**Tuning the density of Mg5ZnO6 (P31m) through the biaxial strain in the (10-10) plane**

To find the biaxial strain in the (10-10) plane at which Mg5ZnO6 (P31m) attains a density of 3.253 g/cm³, within 0.005 g/cm³, we performed a series of rigid-ion Morse calculations with LAMMPS. Since runs are possible only at 0, +1, +2 and +3 %, the answer is restricted to these values.

An initial calculation at 0 % yields 3.264 g/cm³.

It is known that stretching a crystal usually lowers its density. As the current result was too high, this pointed to +2 % as the next setting, and the run there gave 3.212 g/cm³.

Because the values at 0 % and +2 % lie on either side of the target, the following run was placed at +1 %, in between, and gives 3.239 g/cm³.

Between the neighbouring settings 0 % and +1 % the result passes the target of 3.253 g/cm³, yet neither setting gives a value within the tolerance, so the search concluded without a match. The nearer result belongs to 0 % (3.264 g/cm³), and interpolating linearly suggests the target would be met at about +0.4 %.